Runs with PBE in Quantum ESPRESSO determine at which pressure the transverse speed of sound of PbSe (rock salt) comes to 1.862 km/s, within 0.004 km/s. Results can be obtained for 0, 2, 4, 6 and 8 GPa, but not for intermediate or other settings.

At 4 GPa, the first run yields 1.924 km/s. This lies above the target. To find the direction, a second run is made at 2 GPa, which gives 1.897 km/s. Fitting a straight line to the last two runs puts the target near -0.6 GPa. At 0 GPa, the nearest available setting, the result is 1.860 km/s. The result is within tolerance, which ends the search after three runs.